## Screening crystals of four elements for a chosen formation energy

The question is which of 10 crystals of four elements has a formation energy of -0.4466 eV/atom, within 0.0900 eV/atom. The formation energy is calculated for one candidate at a time with PBEsol in ABINIT 10.8.3.

For all candidates the mean atomic mass is known in advance, as shown in the following table.

```
candidate    structure  mean atomic mass (u)
InCdSbS            R3m                 95.26
ScGa2In3N6          Cm                 51.08
MgGa4CdO8        F-43m                 38.83
AlInCu2O4         P2/m                 41.61
TiSi2SnO8         Immm                 29.23
GaTlAsP          I-4m2                 95.00
Mg4AgPd3Sb4      P-43m                 84.28
Sr2HfTiO6       P4/mmm                 49.76
TaW2Mo2C5        P-6m2                 80.06
Li2WPbO6          P4/m                 50.09
```

Since earlier results for crystals of four elements show that a higher mean atomic mass mostly comes with a higher formation energy, that relation is used to decide which candidate to try. GaTlAsP was calculated first and gives a formation energy of -0.0472 eV/atom. As the result lies above the target, the search continues with TaW2Mo2C5, where the mean atomic mass is lower at 80.06 u, and obtains -0.2298 eV/atom. Being too high, this calls for a candidate with a mean atomic mass that is lower. ScGa2In3N6, at 51.08 u, gives -0.4565 eV/atom. This is the crystal we were looking for, so the search stops here.